Using PBEsol in GPAW 26.7.0, we search for the biaxial strain in the (0001) plane that gives PdTe2 (CdI2 type) a volume per atom of 23.53 Å³, within 0.03 Å³. At settings other than -1, 0, +1 and +2 %, no runs could be done.

At 0 %, the first calculation gives 23.74 Å³. Up to this point the value was too high. It is known that stretching a crystal usually gives it more volume, so the search moved to -1 % and obtained 23.55 Å³. The result lies close enough to 23.53 Å³ to count as a match, and the search stopped here.